To identify which of 9 crystals that contain selenium has a maximum zone-centre phonon frequency without LO shift of 346 cm⁻¹ within 3 cm⁻¹, we compute the maximum zone-centre phonon frequency without LO shift of individual candidates sequentially with PET-MAD-S 1.6+D3(BJ) in UPET. The mean nearest-neighbour distance of each candidate, known from earlier calculations, is listed below.

```
candidate          mean nearest-neighbour distance (Å)
In4TeSe2S (R3m)                                  2.665
BiSb3Te5Se (R3m)                                 3.001
In3SbSe4S2 (Cm)                                  2.638
MoTeSe (C2/m)                                    2.587
Hf3Se2S4 (P-3m1)                                 2.569
ZrSe2 (CdI2 type)                                2.689
La2Se2S (P-6m2)                                  2.901
AgAu2PSe4 (I-42m)                                2.384
Zn3TeSeS (Cm)                                    2.401
```

As earlier results for crystals that contain selenium show, candidates whose mean nearest-neighbour distance is larger usually have a maximum zone-centre phonon frequency without LO shift that is lower. The search is steered by this trend.

We begin with ZrSe2, for which the maximum zone-centre phonon frequency without LO shift comes out as 251 cm⁻¹. The value lies below the target. The next candidate, AgAu2PSe4, has a smaller mean nearest-neighbour distance of 2.384 Å and gives 344 cm⁻¹. This identifies the crystal sought, and no further candidates need to be examined.